Biaxial strain in the (0001) plane and the effective electron mass of K2TaNbO6 (R3m)

In this example, runs with r2SCAN in VASP are made at different settings of biaxial strain in the (0001) plane until the effective electron mass of K2TaNbO6 (R3m) lies within 0.02 mₑ of 0.80 mₑ. The crystal structures were relaxed beforehand with PBE. The admissible settings are 0, +0.75, +1.5 and +2.25 %, and no values between them are computed.

A first calculation at 0 % gives 0.65 mₑ. An extreme setting was used first, and the value it produced is below the target. Because no setting lies further out, the search proceeds inward to +1.5 %, which gives 0.81 mₑ. The target is reached within the tolerance after two runs, and the search ends here. By interpolation between the runs, the exact target of 0.80 mₑ would lie at about +1.406 %.